**Tuning the density of PbSe (rock salt) through the biaxial strain in the (110) plane**

This page records a search for the biaxial strain in the (110) plane that gives PbSe (rock salt) a density of 7.844 g/cm³, within 0.030 g/cm³. All runs were made with HSE12 in the unnamed code. Only the settings -2.4, -1.2, 0, +1.2 and +2.4 % can be used for the runs.

The first run is made at -2.4 %, and 8.370 g/cm³ is obtained.

It is known that stretching a crystal usually lowers its density. With the current value too high, the search was therefore moved to -1.2 %, which gave 8.228 g/cm³.

From a straight line through the last two results, the target is expected near +2.0 %. The run is made at +2.4 % and gives 7.862 g/cm³.

Since the tolerance is satisfied, the search stops at this point, after three runs.